Let's search 10 crystals of space group Cm for one whose minimum optical phonon frequency comes to 60 cm⁻¹, within 4 cm⁻¹, calculating one candidate at a time with PET-OMAD-S in UPET.

We can write down the bulk modulus for each candidate, since earlier calculations already give it:

| candidate | bulk modulus (GPa) |
|---|---|
| Al6SbAs3P2 | 68.2 |
| Al2InBiP2 | 60.2 |
| AlIn2BAs4 | 67.0 |
| Al3GaO6 | 179.1 |
| InB7As3P5 | 128.9 |
| Sc2Al3Ga2N7 | 215.6 |
| Al3In3As2P4 | 67.8 |
| YScIn2N4 | 171.2 |
| Ta3WC2N2 | 320.4 |
| Cd6HgTe6Se | 41.0 |

Because earlier results for crystals of space group Cm show a higher bulk modulus mostly paired with a higher minimum optical phonon frequency, the bulk modulus guides which candidate to try.

1. We start with Ta3WC2N2, whose minimum optical phonon frequency comes out as 142 cm⁻¹.
2. The result exceeds the target, and the search turns to a lower bulk modulus. The choice is YScIn2N4, at 171.2 GPa, which yields 117 cm⁻¹.
3. That is too high, so a crystal with a lower bulk modulus comes next: Al6SbAs3P2, with a bulk modulus of 68.2 GPa. It gives 58 cm⁻¹.

So this is the crystal we were looking for.